Finding the pressure at which GaCuSe2 (I-42d) reached the density we wanted

We wanted to find the pressure at which GaCuSe2 (I-42d) had a density of 5.670 g/cm³, give or take 0.020 g/cm³. For that we ran SevenNet-0 in SevenNet 0.13.0. Only the settings 0, 2, 4 and 6 GPa are admissible for the calculations.

To begin with we ran at 0 GPa, and the result was 5.346 g/cm³. Since pressure raises the density, and our value was too low, we went to 4 GPa next. It came out at 5.670 g/cm³. So we had hit the target within the tolerance and stopped.